### Dependence of the Poisson's ratio of NaBr (rock salt) on share of Na replaced by Li

At which share of Na replaced by Li does the Poisson's ratio of NaBr (rock salt) reach 0.2400, within 0.0008? PBE calculations in VASP are used to find out. Runs are available only at 0, 25, 75 and 100 %.

A first calculation at 0 % yields 0.2564. A run at one limit of the range gave a value that is too high. The search can only move inward from there. Next comes 75 %, with a result of 0.2461. The last step went the right way but not far enough, so the next run is at 100 %. It gives 0.2396. The search ends at 100 %, where the value of 0.2396 is within tolerance. The exact target of 0.2400 would lie near 98.5 %, judging by interpolation between runs.